**Finding a crystal with a required elastic constant C13 among crystals that contain carbon**

Here we search 11 crystals that contain carbon for one with an elastic constant C13 of 59.5 GPa, accepting a deviation of 4.0 GPa. The calculations, made one candidate at a time, use PET-MAD-S 1.6 in UPET 0.3.1.

Earlier calculations have already given the formation energy of every candidate. These values are collected in the following table.

| candidate | structure | formation energy (eV/atom) |
|---|---|---|
| LaRuC | P4/nmm | -0.092 |
| Hf2Nb2VC5 | R3m | -0.828 |
| W2SiC | P-6m2 | -0.077 |
| Ta3V7C6 | P-62m | -0.327 |
| ZrWC | P3m1 | -0.417 |
| GeSn2C | P-4m2 | 0.592 |
| ZrSiC2 | P-4m2 | -0.047 |
| Ti6CN5 | P-3m1 | -1.851 |
| Hf3TaNb2C6 | P-3m1 | -0.937 |
| CdHgC2N4 | R-3m | 0.174 |
| Nb2V2CN3 | P3m1 | -0.971 |

It helps to know a trend seen in earlier results for crystals that contain carbon: a higher formation energy usually comes with a lower elastic constant C13. We rely on this trend when picking candidates.

To begin with, we calculate Ti6CN5 and find an elastic constant C13 of 163.7 GPa. This is too high, so we next choose a crystal with a higher formation energy: ZrWC, whose formation energy is -0.417 eV/atom. It gives 132.4 GPa. Because this is too high, the next run is for GeSn2C, a crystal with a higher formation energy (0.592 eV/atom). It yields 61.4 GPa. This crystal meets the target within the tolerance, which concludes the search.